This search looks for the biaxial strain in the (001) plane that brings the strain normal to the plane of Y2CdS4 (spinel) to 3.91 %, with a tolerance of 0.40 %, using PBEsol calculations run in VASP. The available settings for this search are -3, -1.5, +1.5 and +3 %, so the answer has to be taken from these alone.

A first calculation at -1.5 % gives a value of 1.89 %.

With the value too low, the choice of the next setting follows from the fact that a crystal that is stretched in a plane usually gets thinner across it. Accordingly, -3 % is tried next, and it yields 3.67 %.

This is within the tolerance of the target, so the search ends here.